### Finding a target formation energy among crystals of space group F-43m

The question is which of 9 crystals of space group F-43m comes within 0.0900 eV/atom of a formation energy of -2.5189 eV/atom. Calculations with PBEsol in VASP check one candidate at a time.

The mean nearest-neighbour distance of each candidate is known from earlier calculations and appears below.

```
candidate	mean nearest-neighbour distance (Å)
Ti4MnFeO8	1.980
InMo4Se8	2.491
MgTaZnRe	2.731
HfNi5	2.448
BaNaZrBiO6	2.244
TiAlIr4	2.691
Li2ZnIr	2.564
MgTi4ZnS8	2.351
YTaZnRe	2.847
```

In crystals of space group F-43m, a larger mean nearest-neighbour distance usually comes with a higher formation energy, according to earlier results. The search relies on this.

We start with MgTi4ZnS8. Its formation energy comes out as -1.3224 eV/atom. The value is too high. Next comes Ti4MnFeO8, with a smaller mean nearest-neighbour distance of 1.980 Å, and it gives -2.5044 eV/atom. The result matches the target of -2.5189 eV/atom within the tolerance. This is the crystal the search looks for.